For K2CO3 (P6_3/mmc), we search for the strain along [0001] under uniaxial stress that gives a minimum direct gap of 5.209 eV within 0.010 eV, calculating each setting with HSE06@PBE in GPAW 26.7.0. The crystal structures had been relaxed with PBE before these calculations. Keep in mind that calculations are available only at -3, -1.5, 0, +1.5 and +3 %, so the answer has to be one of these settings.

The first run, at 0 %, gives 5.083 eV.
This is too low, and one run does not tell us which way to go. A second run at -1.5 % gives 5.144 eV.
A straight line through the last two runs reaches the target at about -3.1 %. The nearest available setting is -3 %, which gives 5.209 eV.
That is close enough to the target of 5.209 eV, and the search ends after three runs.